Target density of ZnCd2SeS2 (P3m1): scan in pressure

Target: density of ZnCd2SeS2 (P3m1) equal to 5.15 g/cm³ (tolerance 0.02 g/cm³). Varied: pressure. Method: PBEsol, GPAW 26.7.0. The permitted settings are 0, 1.5, 3, 4.5 and 6 GPa. No other values can be requested.

Run 1: 0 GPa, result 5.04 g/cm³. Value so far: too low. Physically, pressure raises the density. The search therefore moves to 1.5 GPa, with the result 5.15 g/cm³. The result matches 5.15 g/cm³ within the tolerance. The search ends after two runs.